We sought the biaxial strain in the (10-10) plane at which the density of Li2MgPb (P6_3/mmc) reaches 4.32 g/cm³ within 0.02 g/cm³, using r2SCAN calculations in VASP. Calculations are available only at the following settings: -2.4, -1.2, 0, +1.2 and +2.4 %.

The first setting, -1.2 %, gives a value of 4.57 g/cm³. It is known that stretching a crystal usually lowers its density. As the value so far was too high, the search moved to 0 %, where the result was 4.49 g/cm³. From a linear estimate based on the last two runs, the target should be reached near +2.5 %. The run at +2.4 %, the nearest available setting, gives 4.31 g/cm³. This lies within the tolerance of the target value, and the search therefore stops here.

All of the calculations discussed in this section are listed below in the order of execution.

| strain (%) | density (g/cm³) |
|---|---|
| -1.2 | 4.57 |
| 0 | 4.49 |
| 2.4 | 4.31 |